Crystals of two elements: selection by maximum zone-centre phonon frequency without LO shift

Which of 12 crystals of two elements has a maximum zone-centre phonon frequency without LO shift of 116 cm⁻¹ within 20 cm⁻¹? Candidates calculated in turn with PET-OMat-S using UPET.

Candidates with their volume per atom, as calculated before:

```
candidate	volume per atom (Å³)
Ta2Ag (I4/mcm)	18.20
WMo3 (Cmme)	15.89
Mn2Fe3 (Immm)	11.19
TaN (rock salt)	10.78
Mn3Pd (P-6m2)	12.28
Mn15Co (Pm-3m)	11.39
NbW (Cmmm)	17.08
LuFe2 (cubic Laves)	15.10
V2N (CdI2 type)	10.58
Pt2Bi3 (P6_3/mmc)	25.54
Mo8N5 (Cmmm)	11.64
Sn9Pb (C2)	28.99
```

Among crystals of two elements, those with a larger volume per atom have mostly had a lower maximum zone-centre phonon frequency without LO shift in earlier results, so the search uses volume per atom as a guide.

First candidate: Mn2Fe3. Maximum zone-centre phonon frequency without LO shift: 260 cm⁻¹.

Too high, so the search moves to a larger volume per atom. WMo3, with 15.89 Å³, gives 249 cm⁻¹.

Above target. The next candidate, Ta2Ag, has a larger volume per atom of 18.20 Å³ and returns 302 cm⁻¹.

Away from the target with Ta2Ag, contrary to what volume per atom suggested. Continuing the search. Since the value exceeds the target, we move to a larger volume per atom and take Pt2Bi3, whose volume per atom is 25.54 Å³. The result is 119 cm⁻¹.

This crystal fits. No further candidates checked.